The biaxial strain in the (0001) plane needed for a given band gap of AlN (wurtzite)

For AlN (wurtzite), the question is which biaxial strain in the (0001) plane gives a band gap of 3.82 eV, with a tolerance of 0.04 eV. The runs use PBE in VASP 6.6.1. Calculations are available only at -2, -1, 0, +1 and +2 %.

Starting at −2 %, the result is 4.39 eV. At the first setting, which lies at the edge of the range, the value was too high. The search continues on the only side left, with 0 %, and the result is 4.06 eV. A straight line through the last two runs reaches the target at about +1.5 %. The nearest available setting is +1 %, which gives 3.85 eV. The target is reached within the tolerance, and the search finishes here.